Search over thickness of a film with (110) faces for BP (zinc blende). Target ionisation energy: 5.768 eV within 0.010 eV. Each run is a PBEsol+D3 calculation in GPAW 26.7.0. The input structures had been relaxed with PBEsol first. The choice is limited to 6.4, 9.6, 12.8 and 16 Å. Runs at other settings are not possible.

Run 1, at 16 Å: 5.483 eV. Run one was at an extreme setting. The value was below the target. Only one direction is left to search. 9.6 Å was tried next. Result: 5.571 eV. The value moved toward the target but did not reach it. 6.4 Å, further on, gives 5.765 eV. This is within the tolerance. The search ends here.